Choosing the strain along [1-100] under uniaxial stress at which SnSe2 (CdI2 type) attains a required minimum direct gap

This section looks for the strain along [1-100] under uniaxial stress at which the minimum direct gap of SnSe2 (CdI2 type) comes to 0.742 eV (to within 0.008 eV). The calculations use PBE+D3(BJ) in GPAW. Only the settings 0, +0.5, +1 and +1.5 % are available for calculation.

Starting at 0 %, we obtain 0.837 eV. With the first setting already at the limit of the range and its result too high, every remaining candidate lies on one side. Next in line is +1 %, with a result of 0.737 eV. This is within the tolerance of the target, and the search is complete.